Among 8 crystals that contain tin, one with a band gap of 1.46 eV, within 0.06 eV, is to be found. Candidates are calculated one at a time with PBE in Quantum ESPRESSO. Values of volume per atom from earlier calculations are given for each candidate in the table below.

```
candidate     structure  volume per atom (Å³)
SnPb2Te4           Ama2                37.341
SiSnSe4           F-43m                63.849
BaSr2Ti2SnO9       P3m1                12.998
Cu2HgSnS4           I-4                21.997
SnC7              P-43m                 8.146
ZnCoNiSn           P4mm                13.876
BaSn2PbS4          C2/m                27.970
Zn2SnO4            Pbam                12.074
```

Earlier results for crystals that contain tin show that those with a larger volume per atom mostly have a smaller band gap. This was used to guide the choice.

1. The search starts with ZnCoNiSn, for which a band gap of 0.00 eV is obtained.
2. The value lies below the target. A smaller volume per atom is therefore sought, and SnC7, at 8.146 Å³, gives 1.43 eV.

This crystal is the one sought, and the search ends.